Finding a crystal with a specified minimum direct gap among films that contain germanium

The search is for a crystal among 11 films that contain germanium whose minimum direct gap is 1.77 eV within 0.10 eV. Calculations with r2SCAN in VASP 6.6.1 are done for one candidate at a time.

Earlier calculations provide mean nearest-neighbour distance for all candidates, as summarised below.

| candidate | crystal structure | film | mean nearest-neighbour distance (Å) |
|---|---|---|---|
| Ge2SiN4(010) | P2_1/m | 6.0 Å | 1.719 |
| Mg2Ge(111) | antifluorite | 14.7 Å | 2.725 |
| Ca2Ge(010) | Pnma | 7.2 Å | 2.897 |
| CdGeO3(11-20) | R-3c | 7.9 Å | 1.928 |
| ZrGeO4(010) | Cmmm | 6.7 Å | 1.904 |
| MgGeO2(001) | Pnma | 5.0 Å | 1.877 |
| Sc2GeTe4(100) | I-4m2 | 8.7 Å | 2.800 |
| SiGeN2O(010) | Cc | 8.5 Å | 1.677 |
| GeSnTeSe(11-20) | R3m | 10.5 Å | 2.677 |
| Ca2GeSn(010) | Amm2 | 4.6 Å | 2.891 |
| Ge2SnN4(010) | P2_1/m | 4.8 Å | 1.829 |

For films that contain germanium, earlier results show that a larger mean nearest-neighbour distance mostly goes with a smaller minimum direct gap. This was used to guide the choice.

The search begins with Ge2SnN4(010). Its minimum direct gap comes out as 0.33 eV. The value is too low. A candidate with a smaller mean nearest-neighbour distance, SiGeN2O(010) at 1.677 Å, was calculated next and yields 2.88 eV. A linear estimate from the last two results places the target near a mean nearest-neighbour distance of 1.743 Å. The closest remaining candidate is Ge2SiN4(010), at 1.719 Å, which gives 1.76 eV. The result lies within tolerance, so this is the crystal being searched for.